# Setting the density of MoSiGe (P2_1/m) through the strain along [100] under uniaxial stress

This workflow searches for the strain along [100] under uniaxial stress that brings the density of MoSiGe (P2_1/m) to 7.102 g/cm³ (tolerance 0.005 g/cm³). Each run is a PET-OMat-S calculation in UPET. The workflow supports runs at the following settings only: 0, +1, +2 and +3 %.

At 0 %, the initial run yields 7.172 g/cm³. Because stretching a crystal usually lowers its density and the current value is too high, the workflow selects +2 % as the next setting. It returns 7.102 g/cm³. As this falls within the tolerance, the search is complete after two runs.